This section follows a search through 13 crystals of space group R-3m that contain ruthenium for a density of 15.16 g/cm³, with a tolerance of 0.40 g/cm³, where each candidate was calculated in turn with r2SCAN in VASP. The candidates are listed below together with their mean atomic mass, known in advance.

| candidate | mean atomic mass (u) |
|---|---|
| CoRu | 80.00 |
| RhRu | 101.99 |
| Li3PdRu3O8 | 37.23 |
| Ru3Pb2Se2 | 125.08 |
| NiRu | 79.88 |
| RuW | 142.45 |
| Cu4Ru | 71.05 |
| V2Ir3Ru3 | 122.72 |
| AlRu | 64.03 |
| AgRu | 104.47 |
| PtRu | 148.07 |
| Ru2BC | 56.24 |
| NiRuSi4 | 45.35 |

Earlier results for crystals of space group R-3m that contain ruthenium show that those with a higher mean atomic mass mostly have a higher density, and this guided the choice of candidates.

CoRu is taken first, and its density comes to 10.66 g/cm³.

To raise the value, the search moves to a higher mean atomic mass and takes V2Ir3Ru3 (122.72 u), which gives 14.89 g/cm³.

This is the crystal that was sought, and the search ends here.